In this exercise, the pressure is varied until the lattice parameter a of La2CoSnO6 (P4/mmm) equals 3.918 Å within 0.003 Å. The values are calculated with PBEsol using VASP. Only the settings 0, 3, 6 and 9 GPa may be used for runs. Intermediate values are not accessible.

The calculation at 0 GPa, our starting point, gives 3.936 Å.

Because pressure usually shortens the lattice parameters, a result that is too high tells us on which side of the current setting to look. The next run uses 3 GPa and yields 3.917 Å.

This value is close enough to 3.918 Å, and the search is complete after two runs.

By interpolation between the runs, a value of precisely 3.918 Å would be expected at about 2.84 GPa.